For MnFeNi2P2 (Pmn2_1), we search for the biaxial strain in the (001) plane that gives a maximum atomic spin moment of 1.907 μB, with a tolerance of 0.007 μB. The calculations use PBEsol in Quantum ESPRESSO 7.5. The available settings are -1, 0, +1 and +2 %. Nothing in between can be computed.

At +1 %, our first calculation gives 1.849 μB. That is too low. One run does not tell us which way to go, so we make a second run at 0 %, which gives 1.798 μB. Fitting a straight line to the last two points gives about +2.1 %. The closest setting we can use is +2 %, with a result of 1.904 μB. This value is close enough to the target, and we stop after three runs.